Which of 11 crystals of space group I4/mcm reaches a transverse speed of sound of 2.16 km/s? A deviation of up to 0.09 km/s is accepted. The candidates are calculated one after the other, using PET-OMAD-S in UPET 0.3.1. Input data: the mean nearest-neighbour distance of each candidate, from earlier calculations.

```
candidate  mean nearest-neighbour distance (Å)
Ta2Be                                     2.51
RbInTe2                                   3.04
Ta2Co                                     2.54
InTlTe2                                   3.01
Sr5Ge3H                                   2.68
TaV4Si3                                   2.45
Ba5Ge3H                                   2.81
BaZrO3                                    2.25
KInTe2                                    3.03
Ni2B                                      2.11
InAgI2                                    3.00
```

For crystals of space group I4/mcm, earlier results link the mean nearest-neighbour distance to the transverse speed of sound. A larger mean nearest-neighbour distance mostly means a lower transverse speed of sound. Candidates are chosen accordingly.

First, BaZrO3 is tried. Its transverse speed of sound is 3.43 km/s.

Since the value is too high, Sr5Ge3H follows. Its mean nearest-neighbour distance of 2.68 Å is larger. The calculation gives 2.18 km/s.

This crystal is the one sought. The search ends after two runs.